**Finding the pressure that gives ZrTaNb4N6 (C2/m) a chosen lattice parameter c**

We want to know at which pressure the lattice parameter c of ZrTaNb4N6 (C2/m) comes to 5.484 Å, allowing a deviation of 0.002 Å. Calculations with PET-OMat-S in UPET 0.3.1 give the answer. Calculations are available at 0, 2.5, 5 and 7.5 GPa and at no other settings.

We start at 0 GPa. This gives 5.511 Å. To correct a value that is too high, we use the fact that pressure usually shortens the lattice parameters. This leads to 2.5 GPa, and the run gives 5.498 Å. From the last two runs, a linear estimate gives about 5.2 GPa. The run at 5 GPa, the nearest setting available, yields 5.485 Å. This meets the tolerance, and the search finishes.

All runs described so far are summarised below, in the order in which they were performed.

```
pressure (GPa)	c (Å)
0	5.511
2.5	5.498
5	5.485
```